Find, with PBE in CP2K 2026.2, the shear strain between [001] and [100] that gives GaAuGeSe4 (I-4) a band gap of 0.496 eV within 0.005 eV. The calculations can be run at 0, +2.25, +4.5 and +6.75 % and at no other setting.

A first run at +2.25 % yields 0.483 eV.

Too low, and one run shows no direction, so a second run follows at 0 %: 0.498 eV.

The target of 0.496 eV is met within the tolerance, and the search stops here.